To find the strain along [0001] under uniaxial stress giving MgZnSe2 (P3m1) a mean nearest-neighbour distance of 2.4874 Å (tolerance 0.0010 Å), a series of PBEsol calculations was run in VASP. Runs are limited to 0, +1.5, +3 and +4.5 %.

The first run, at 0 %, gives 2.4798 Å.

The last value is too low. Because stretching a crystal usually moves its atoms apart, the search moves to +1.5 %. The result there is 2.4874 Å. The result is within the tolerance, so no further runs are needed. Total: two runs.